A density of 3.652 g/cm³, within 0.200 g/cm³, is the target. The 11 candidates are crystals of space group P4_2/mcm, and each is calculated individually with r2SCAN in VASP. The table below gives the known mean atomic mass for every candidate.

| candidate | mean atomic mass (u) |
|---|---|
| As2O3 | 39.6 |
| Sc2O3 | 27.6 |
| LaAl2BiO6 | 49.8 |
| Cs2TiAg2Te4 | 115.5 |
| FeGePb | 111.9 |
| Sb2O3 | 58.3 |
| P2O3 | 22.0 |
| K2TiAg2Te4 | 94.7 |
| Y2O3 | 45.2 |
| Bi2O3 | 93.2 |
| Rb2TiCu2S4 | 52.7 |

Within crystals of space group P4_2/mcm, earlier results show a trend. Those whose mean atomic mass is higher mostly have a density that is higher. This trend guides which candidate is taken next.

Y2O3 is calculated first. The result is 4.701 g/cm³. Since the result lies above the target, a crystal with a lower mean atomic mass is taken next: Sc2O3, at 27.6 u, which gives 3.471 g/cm³. With this result, the target of 3.652 g/cm³ is met within the tolerance. The crystal sought has thus been found.